### Locating the biaxial strain in the (100) plane that gives SiO2 (I-42d) a chosen effective hole mass

This brief seeks the biaxial strain in the (100) plane that brings the effective hole mass of SiO2 (I-42d) to 3.527 mₑ within 0.070 mₑ, using optB88-vdW in VASP. All structures were relaxed with HSE06 before these calculations. Runs can be performed only at -2.4, -1.2, 0, +1.2 and +2.4 %.

The first run, at 0 %, gives 2.720 mₑ. The value is too low. With only one run the direction is unknown, so a second run follows at −2.4 %, giving 3.571 mₑ. This is within the tolerance, so the search ends. An exact value of 3.527 mₑ would lie at roughly −2.28 %, interpolated between runs.